Here I looked for the biaxial strain in the (0001) plane that gives Co3Sn2S2 (R-3m) an in-plane stress of -1.8 GPa, allowing a deviation of 0.2 GPa. All runs used MACE-MPA-0 in MACE 0.3.16. Since the calculations can only be done at -1, -0.5, +0.5 and +1 %, the question really comes down to which of these settings gets closest.

I started at -1 %, which gives -2.3 GPa. The current result is too low, and more stretching needs more tensile stress. Putting those two together, the next setting to try was +0.5 %. It gave 1.1 GPa. The results at -1 % and +0.5 % bracket the target. A run at -0.5 %, between them, gives -1.1 GPa. Neither -1 % nor -0.5 % gives a value within the tolerance, although the target of -1.8 GPa lies between their results and they are adjacent settings. The closest is -1 %, with -2.3 GPa. A linear estimate places the target at about -0.79 %.

If it helps, this table lists each run from the first to the last.

```
strain (%)  in-plane stress (GPa)
-1                           -2.3
0.5                           1.1
-0.5                         -1.1
```